### Search over strain along [0001] under uniaxial stress for a set transverse strain of ScAlInN3 (P3m1)

Goal for ScAlInN3 (P3m1): find the strain along [0001] under uniaxial stress that gives a transverse strain of 0.63 %, to within 0.09 %. Runs are done in VASP at the r2SCAN level. The available settings are -2.4, -1.2, +1.2 and +2.4 %, and no others can be run.

Run 1, at -1.2 %, yields 0.41 %.

A crystal that is stretched in one direction usually shrinks across it. With the value too low, that points to -2.4 % as the next setting. Result: 0.84 %. Neither -2.4 % nor -1.2 % comes within the tolerance, though 0.63 % lies between their results and no setting lies between them. Nearest: -2.4 %, with 0.84 %. Drawing a straight line between the results gives about -1.8 %.